For Al3B5N8 (Pmm2), which pressure gives a minimum direct gap of 2.67 eV, within 0.01 eV? Each run is an LDA calculation in VASP 6.6.1. The geometries come from an earlier relaxation with rev-vdW-DF2. The set of possible settings is fixed. It consists of 0, 1, 2 and 3 GPa.

At 0 GPa, the first run gives 2.57 eV. A value that is too low at an end setting leaves one direction open. The search takes that direction. 2 GPa gives 2.75 eV. From the last two runs, a straight line puts the target at about 1.1 GPa. At 1 GPa the value is 2.67 eV. This lies within the tolerance. The search ends.

All runs are collected below. They appear in the order in which they were made.

| pressure (GPa) | minimum direct gap (eV) |
|---|---|
| 0 | 2.57 |
| 2 | 2.75 |
| 1 | 2.67 |